Task: search 9 crystals of four elements for a Debye temperature of 333.80 K within 6.00 K, running rVV10 in the unnamed plane-wave code for one candidate at a time. Below, mean nearest-neighbour distance for each candidate, taken from earlier calculations.

```
candidate    structure  mean nearest-neighbour distance (Å)
ZnAl2SiAs4       I-42m                                2.437
BiSbAs2O8           Pm                                1.792
ZnCdC2N4          R-3m                                1.503
CaCdPF          P4/nmm                                2.555
As4Te4SeS         P2/m                                2.839
Ba2TiRuO6       P4/mmm                                2.173
Hg3Sb2S2Cl8       C2/m                                2.559
SrCdPF          P4/nmm                                2.622
PbAs2Te2S2        R-3m                                2.861
```

Earlier results for crystals of four elements show that a larger mean nearest-neighbour distance mostly goes with a lower Debye temperature. This guides the choice.

The search begins with SrCdPF, giving 284.71 K. The result is below the target, so we move to a smaller mean nearest-neighbour distance and take ZnAl2SiAs4, at 2.437 Å. Result: 366.49 K. The last two results, on a straight line, meet the target at a mean nearest-neighbour distance of about 2.511 Å. Nearest among those left: CaCdPF, 2.555 Å, giving 291.48 K. The results so far and the rule guiding the search place the mean nearest-neighbour distance of the wanted crystal between 2.437 Å and 2.555 Å. No untried candidate lies in this range, so the search ends without a match. The closest result was that of ZnAl2SiAs4, at 366.49 K.